Finding a crystal with a given density among crystals of space group C2/c

Of 13 crystals of space group C2/c, which reaches a density of 6.762 g/cm³ (tolerance 0.200 g/cm³)? Each candidate is calculated in turn with PBEsol in the unnamed code. Candidates with their known mean atomic mass:

| candidate | mean atomic mass (u) |
|---|---|
| Sr2MgPd2 | 82 |
| Ga2GeO5 | 37 |
| NaMgAlS3 | 28 |
| Sc2InN3 | 41 |
| Ti2CrN3 | 32 |
| AuSb4 | 137 |
| SbO2 | 51 |
| NaMgAlO3 | 20 |
| MgTeH2O5 | 26 |
| NaMgAlSe3 | 52 |
| ScTaO4 | 48 |
| NiPt3 | 161 |
| LiZn2O3 | 31 |

Earlier results for crystals of space group C2/c show that a higher mean atomic mass mostly goes with a higher density. This guides the choice of the next candidate.

For Ti2CrN3, calculated first, the result is 5.846 g/cm³.

A higher mean atomic mass should raise the result. Candidate Sc2InN3 (41 u) gives 5.873 g/cm³.

Being below the target, this result points to a crystal with a higher mean atomic mass. SbO2, whose mean atomic mass is 51 u, gives 6.647 g/cm³.

The target was 6.762 g/cm³, and this crystal meets it. Search stopped after three runs.